A band gap of 0.826 eV, within 0.200 eV, is sought among 9 crystals of three elements. Candidates are calculated one after another with GLLB-SC in GPAW. The geometries come from an earlier relaxation with PBE.

The mean atomic mass of each candidate is already known. It is listed below.

<table>
<tr><th>candidate</th><th>mean atomic mass (u)</th></tr>
<tr><td>CaSeO4 (I4_1/a)</td><td>30.51</td></tr>
<tr><td>InAlSb2 (R3m)</td><td>96.33</td></tr>
<tr><td>B2SbP (P-4m2)</td><td>43.59</td></tr>
<tr><td>ZrTiO4 (Pc)</td><td>33.85</td></tr>
<tr><td>MgHgS2 (R3m)</td><td>72.25</td></tr>
<tr><td>HfSnO4 (P-42_1m)</td><td>60.20</td></tr>
<tr><td>SiGe3O8 (C2/m)</td><td>31.16</td></tr>
<tr><td>Cd2SeS (Ima2)</td><td>83.96</td></tr>
<tr><td>TlAsF6 (R-3)</td><td>49.16</td></tr>
</table>

In crystals of three elements, the mean atomic mass and the band gap mostly move in opposite directions, as earlier results show. Those with a higher mean atomic mass thus tend to have a smaller band gap. This guided the search.

The search begins with SiGe3O8, which gives 3.848 eV. This is too high. A crystal with a higher mean atomic mass is next. This is HfSnO4, with a mean atomic mass of 60.20 u. It gives 4.740 eV. The result for HfSnO4 moved away from the target. This goes against the rule of thumb. The mean atomic mass is not all that counts. The search continues. Since the value is too high, a higher mean atomic mass is needed. InAlSb2, with 96.33 u, gives 0.729 eV. The crystal meets the condition. The search took three runs.